# Selection of crystals that contain silver by band gap

The task is to identify which of 12 crystals that contain silver has a band gap of 1.49 eV, within 0.09 eV. The band gap is calculated for one candidate at a time with HSE06 in the unnamed code. Earlier calculations provide the formation energy for each candidate. These values are given in the following table.

| candidate | structure | formation energy (eV/atom) |
|---|---|---|
| InAg6Sn | P-6m2 | -0.052 |
| Ag2HgSnSe4 | I-42m | -0.337 |
| LiTaNbAgO6 | R3 | -2.346 |
| InCuAg2 | I4/mmm | -0.027 |
| InCdAgSe3 | Cm | -0.610 |
| CdCuAgGeTe4 | I-4 | -0.285 |
| MgAg2GeTe4 | I-42m | -0.368 |
| LiAl3Ag2Te6 | P31m | -0.478 |
| Li2Al3AgTe6 | P31m | -0.598 |
| KMnAgCl6 | P312 | -1.109 |
| InAg7 | Fm-3m | -0.044 |
| AlAgSe2 | I-42d | -0.769 |

Within crystals that contain silver, earlier results show a smaller band gap for most of those with a higher formation energy. This serves as a guide in choosing among the candidates.

For InCdAgSe3, the first candidate, the calculated band gap is 0.74 eV. With the result too low, a candidate with a lower formation energy is selected, namely KMnAgCl6 at -1.109 eV/atom. It yields 1.51 eV. This is the crystal in question, and no further candidates are examined.